The question here is which of 10 tin-doped crystals that contain carbon has a substitution energy of 5.217 eV, within 0.200 eV. The substitution energy is calculated for one candidate at a time with PBE in VASP.

The following table gives the distance to the site's neighbours of the candidates, taken from calculations made earlier.

| candidate | crystal structure | defect | mean distance to neighbours (Å) |
|---|---|---|---|
| ZrHfAl4C5 | R3m | Sn-doped, cell of 33 atoms | 2.1520 |
| HfTa2AlC2 | P-6m2 | Sn-doped, cell of 36 atoms | 3.0661 |
| TaNbC2 | P-6m2 | Sn-doped, cell of 36 atoms | 2.4570 |
| HfTi2CN2 | I4/mmm | Sn-doped, cell of 30 atoms | 2.2391 |
| Ti3CN2 | P-3m1 | Sn-doped, cell of 24 atoms | 2.1708 |
| GeC7 | P-43m | Sn-doped, cell of 64 atoms | 1.9344 |
| Ti5CN4 | I4/m | Sn-doped, cell of 30 atoms | 2.1944 |
| Si4GeC3 | P-43m | Sn-doped, cell of 32 atoms | 2.2753 |
| TaNb2CN2 | P3m1 | Sn-doped, cell of 24 atoms | 2.4245 |
| Zr4AlCdC2 | P-6m2 | Sn-doped, −0.75% biaxial strain in the (0001) plane, cell of 32 atoms | 3.1907 |

Earlier results for tin-doped crystals that contain carbon indicate that a larger distance to the site's neighbours mostly goes with a lower substitution energy, and the workflow uses this to choose among the candidates. The first calculation, for Sn-doped TaNb2CN2, yields 4.915 eV. The result falls short of the target, so the search moves to Sn-doped Si4GeC3, whose distance to the site's neighbours of 2.2753 Å is smaller. It gives 1.590 eV. Here the rule of thumb fails: Sn-doped Si4GeC3 moves the result away from the target, showing that the distance to the site's neighbours alone does not determine it. The workflow continues with another candidate. With the last result too low, Sn-doped GeC7 is chosen next for its smaller distance to the site's neighbours of 1.9344 Å. Its calculation gives 5.195 eV. This crystal satisfies the target within the tolerance, which ends the search after three runs.